Among 14 crystals of space group P3m1 that contain arsenic, I searched for the one whose elastic constant C11 is 85.4 GPa, with a tolerance of 2.0 GPa. I calculated the elastic constant C11 for each candidate in turn using PET-MAD-S 1.6 in UPET.

I started from earlier calculations of the volume per atom, which I collected for all candidates in this table:

| candidate | volume per atom (Å³) |
|---|---|
| Al6AsP5 | 20.91 |
| Ga3In3As2N4 | 16.89 |
| Ga3SbAs2 | 24.82 |
| Al2GaSbAs2 | 25.00 |
| GaIn3Sb2As2 | 30.11 |
| Al2InAsP4 | 22.23 |
| Al4SbAs2P | 23.86 |
| ScAlIn4As4N2 | 22.64 |
| In4Sb2AsP | 30.86 |
| Al2BAsP2 | 18.32 |
| Al3Ga4InAs8 | 23.54 |
| AlGa2As2N | 18.41 |
| GaIn5SbAs5 | 28.52 |
| Ga8Sb3As2P3 | 24.01 |

Since earlier results for crystals of space group P3m1 that contain arsenic show that a larger volume per atom mostly means a lower elastic constant C11, I used the volume per atom to decide where to look next.

For Ga3In3As2N4, the first candidate, I got an elastic constant C11 of 145.4 GPa. The value was too high. I therefore picked Al2GaSbAs2, with a larger volume per atom of 25.00 Å³, and got 110.1 GPa. I drew a straight line through my last two results, which reaches the target at a volume per atom of roughly 30.67 Å³. I therefore chose In4Sb2AsP, whose volume per atom is 30.86 Å³, and got 82.5 GPa. A straight line through the last two results puts the target at a volume per atom of about 30.24 Å³. Of the candidates left, GaIn3Sb2As2 (30.11 Å³) comes nearest, and it gave 86.7 GPa. So this is the crystal I was searching for, and I stopped at this point.